The question was what share of S replaced by Se brings the mean nearest-neighbour distance of BiSbS3 (R3m) to 2.811 Å, give or take 0.007 Å. I searched for the answer with PBE+D3(BJ) in VASP. Runs are possible only at 0, 33.3, 66.7 and 100 %.

Starting at 0 %, I got a value of 2.735 Å.

The value from my first run was too low, and that run had used the last setting available in that direction. That left one side only, so I tried 66.7 % and got 2.810 Å.

That falls within the tolerance, so I did not need further runs. It took two runs in all.